Among 9 crystals of space group P31m, we look for one whose elastic constant C13 comes to 35.7 GPa, allowing 5.0 GPa either way. We calculate the elastic constant C13 with PET-OMAD-S in UPET 0.3.1, one crystal at a time.

Here are the candidates together with their mean nearest-neighbour distances, taken from earlier calculations.

\begin{tabular}{lr}
\hline
candidate & mean nearest-neighbour distance (Å) \\
\hline
GaIn5N6 & 2.0694 \\
Ta5NbC3 & 2.1772 \\
NbV5C3 & 2.0056 \\
Hg3Pb3TeSe2S3 & 2.6780 \\
Be5CdTe6 & 2.4577 \\
Al5InP6 & 2.3791 \\
Sc5AlN6 & 2.0495 \\
TaVCN & 2.1261 \\
GaIn5As6 & 2.5604 \\
\hline
\end{tabular}

When we choose among the candidates, a pattern from earlier results helps. In crystals of space group P31m, those with a larger mean nearest-neighbour distance mostly have a lower elastic constant C13.

1. To begin, we calculate Be5CdTe6 and obtain an elastic constant C13 of 26.3 GPa.
2. Too low, so next comes Ta5NbC3 with a smaller mean nearest-neighbour distance of 2.1772 Å, giving 141.4 GPa.
3. Joining the last two results with a straight line points to a mean nearest-neighbour distance near 2.4348 Å. We choose Al5InP6, whose mean nearest-neighbour distance of 2.3791 Å is closest, and get 42.8 GPa.

Here the search stops without a result. If we follow the rule that guided it and look at the values gathered so far, the mean nearest-neighbour distance we are after should be between 2.3791 Å and 2.4577 Å. No untried candidate sits inside those bounds. Of all the crystals we computed in three runs, Al5InP6 came closest, with a value of 42.8 GPa.